Which of these 15 point defects in crystals that contain nitrogen has a substitution energy of 3.654 eV, within 0.300 eV? We find out by calculating one candidate after another with PET-OMat-S in UPET 0.3.1.

For every candidate, the change in volume per atom is available from earlier calculations. They are listed below.

| candidate | crystal structure | defect | change in volume (%) |
|---|---|---|---|
| GaN | zinc blende | Sn-doped, cell of 54 atoms | 4.452 |
| YSc2N3 | P-3m1 | Hf-doped, cell of 24 atoms | −0.242 |
| Ga2InN3 | P6_3mc | Mn-doped, cell of 36 atoms | 0.250 |
| Sc4InN5 | I4/m | Ti-doped, cell of 30 atoms | −1.395 |
| NbN | I4_1md | Si-doped, cell of 36 atoms | 3.021 |
| Hf3N2 | R-3m | Nb-doped, cell of 35 atoms | −0.524 |
| InN | rock salt | Mn-doped, cell of 32 atoms | −1.668 |
| Al5InN6 | Cm | Ga-doped, cell of 24 atoms | 0.784 |
| Zr2HfN3 | Pmmn | Na-doped, cell of 24 atoms | 0.399 |
| YSc2InN4 | I-4m2 | C-doped, cell of 32 atoms | 0.726 |
| AlBN2 | P-4m2 | Pb-doped, cell of 32 atoms | 3.675 |
| Sc3In2N5 | C2/m | Ca-doped, cell of 30 atoms | 1.528 |
| Sc2AlN3 | Cmc2_1 | B-doped, cell of 36 atoms | −0.385 |
| Si3GeSn2N8 | Imm2 | Ga-doped, cell of 28 atoms | 2.533 |
| HfTi2N3 | P-3m1 | Sn-doped, cell of 24 atoms | 2.684 |

Among point defects in crystals that contain nitrogen, a larger change in volume per atom has mostly gone with a higher substitution energy in earlier results, so the search uses that.

First candidate: Sn-doped HfTi2N3. Its substitution energy comes out at 6.623 eV. Too high, so we go to a smaller change in volume per atom: C-doped YSc2InN4 (0.726 %), which gives 3.450 eV. This crystal meets the condition, and the search ends here.